Target: a volume per atom of 14.220 Å³ for IrRe3 (I4/mmm), within 0.030 Å³. The biaxial strain in the (001) plane is varied in PBEsol runs with VASP 6.6.1. Settings are limited to -2, -1, 0, +1 and +2 %.

First run at 0 %: 14.393 Å³. Stretching a crystal usually gives it more volume. With the current value too high, the next setting is -2 %, which yields 14.058 Å³. Drawing a straight line through the last two results puts the target near -1.0 %. The closest available setting is -1 %, which gives 14.226 Å³. The target, 14.220 Å³, is reached within tolerance, so the search ends here after three runs.